The question here is at which biaxial strain in the (10-10) plane the volume per atom of SiO2 (P6_222) reaches 14.19 Å³, within 0.04 Å³. We answer it with MACE-MPA-0 calculations in MACE. The calculations are restricted to the following settings: -3, -1.5, 0, +1.5 and +3 %.

Starting at 0 %, we obtain 13.98 Å³. With the value too low, the choice of the next setting follows from the fact that stretching a crystal usually gives it more volume. Accordingly, +1.5 % is tried next, and it yields 14.19 Å³. Since this matches the target of 14.19 Å³ within the tolerance, no further runs are needed.